### Searching among crystals that contain silver for a given elastic constant C13

The task is to find which of 15 crystals that contain silver has an elastic constant C13 of 78 GPa, within 2 GPa. The elastic constant C13 is calculated for one candidate at a time, with PET-MAD-S 1.6 in UPET.

We begin from the formation energies obtained in earlier calculations, shown for each candidate in the table that follows.

| candidate | structure | formation energy (eV/atom) |
|---|---|---|
| Ca3Ag3AsP2 | P-62m | -0.89 |
| Ti4Al5Ag | P4/mmm | -0.38 |
| TiAg4Se4 | I-42m | -0.49 |
| CaAg4SbP | R3m | -0.30 |
| LiAl2AgTe4 | I-4 | -0.67 |
| SrCuAgSi | R3m | -0.23 |
| NaAgCl2 | P4/mmm | -1.38 |
| InAgS2 | I-42d | -0.59 |
| Ag2AuSb | P-3m1 | 0.16 |
| InCuAgAu | P3m1 | 0.09 |
| MgAgP | P4/nmm | -0.35 |
| InAg4Ge | P-6m2 | 0.11 |
| Rb2AgSbI6 | P4/mmm | -1.02 |
| YInAg2H8 | I-4 | 0.08 |
| CuAgCl2 | R-3m | -0.53 |

Among crystals that contain silver, a higher formation energy has mostly gone together with a higher elastic constant C13 in earlier results. This trend, which we apply only within crystals that contain silver, guides our choice.

1. The search starts with NaAgCl2, for which the result is 25 GPa.
2. That is too low, so the next candidate should have a higher formation energy: Ti4Al5Ag, with -0.38 eV/atom, which gives 83 GPa.
3. Drawing a straight line through the last two results, we expect the target near a formation energy of -0.47 eV/atom. The closest remaining candidate is TiAg4Se4 (-0.49 eV/atom), which yields 36 GPa.

After three runs, the search stops without finding the crystal it was meant to find. The rule behind the search and the values obtained so far place the wanted formation energy between -0.49 eV/atom and -0.38 eV/atom, but no remaining candidate has a formation energy in that range. Of the crystals computed, Ti4Al5Ag came closest, with 83 GPa.